## A crystal with a chosen band gap among crystals of four elements

We look for a crystal among 10 crystals of four elements with a band gap of 1.00 eV. A result within 0.08 eV counts. Each candidate is calculated on its own with r2SCANh in VASP. The crystal structures were relaxed with PBEsol before these calculations.

We already know the mean atomic mass for all candidates. The table shows these values.

<table>
<tr><th>candidate</th><th>structure</th><th>mean atomic mass (u)</th></tr>
<tr><td>GaCuHg2Te4</td><td>I-4</td><td>130.6</td></tr>
<tr><td>ScAlInN3</td><td>P3m1</td><td>38.1</td></tr>
<tr><td>Cs2SnI5Cl</td><td>I4mm</td><td>117.2</td></tr>
<tr><td>Sc2GaInSe6</td><td>R3</td><td>74.8</td></tr>
<tr><td>MgZnAsI</td><td>P3m1</td><td>72.9</td></tr>
<tr><td>Li2VCuS4</td><td>P-42m</td><td>32.1</td></tr>
<tr><td>BaSrTi2O6</td><td>I4mm</td><td>41.7</td></tr>
<tr><td>CsKSnF6</td><td>P3m1</td><td>45.0</td></tr>
<tr><td>Al3InSb3As</td><td>R3m</td><td>79.5</td></tr>
<tr><td>Cd5TeSe2S2</td><td>I-4m2</td><td>91.2</td></tr>
</table>

I used a trend from earlier results for crystals of four elements. In these, a higher mean atomic mass mostly comes with a smaller band gap.

We start with Li2VCuS4. The result is 2.17 eV. The value is too high, so the next crystal needs a higher mean atomic mass. We try CsKSnF6 (45.0 u) and get 7.40 eV. CsKSnF6 did not behave as expected. Its result is further from the target. This shows that mean atomic mass is not the only factor. We keep searching. Since the result is too high, we look for a higher mean atomic mass. GaCuHg2Te4 has 130.6 u. Its result is 0.58 eV. Fitting a straight line to the last two results, we expect the target at a mean atomic mass of about 125.3 u. The best match left is Cs2SnI5Cl, with 117.2 u. This gives 1.02 eV. The value is close enough to 1.00 eV. This crystal is the answer.